For 14 crystals of four elements, the question is which one reaches an effective hole mass of 2.1 mₑ within 0.1 mₑ. One candidate after another is calculated with r2SCAN, using the unnamed code. The calculations start from structures previously relaxed with PBE. Known from earlier calculations, the minimum direct gap of the candidates is as follows.

```
candidate           minimum direct gap (eV)
LuYAl2O6 (P4/mmm)                      4.15
Lu2TaNbO8 (P2)                         4.21
Lu2TaPO8 (Cm)                          3.80
AlGa2In3P6 (Cm)                        1.23
YIn2BN4 (I4/mmm)                       0.65
SrAg4PbO4 (C2)                         2.29
La2ScAlO6 (P4/mmm)                     3.42
Lu4NbAlO10 (Cc)                        3.95
Al2Ga2InSb5 (R3m)                      0.30
Al2Ga3SbAs4 (Imm2)                     0.80
Li2ZnSeO (P4/mmm)                      0.90
Sc2Zn2CdO6 (R3m)                       1.61
SrY4PbO8 (Amm2)                        3.65
ZrTiPb2O6 (P4mm)                       3.34
```

Earlier results for crystals of four elements show that those with a larger minimum direct gap mostly have a larger effective hole mass, and this guides the choice.

As a starting point, Al2Ga2InSb5 is calculated, giving an effective hole mass of 0.1 mₑ. Because the last result is too low, SrAg4PbO4 is chosen next for its larger minimum direct gap, 2.29 eV. It yields 1.4 mₑ. According to a linear estimate from the last two results, the target corresponds to a minimum direct gap of about 3.36 eV. The nearest remaining candidate is ZrTiPb2O6, at 3.34 eV, which yields 0.6 mₑ. For ZrTiPb2O6, the result departs from the target instead of approaching it, so the minimum direct gap alone does not decide the outcome. The search goes on. Since the result falls short of the target, the next candidate is Lu2TaNbO8, with a larger minimum direct gap of 4.21 eV. Its result is 2.1 mₑ. With this value inside the tolerance, the search is complete after four runs.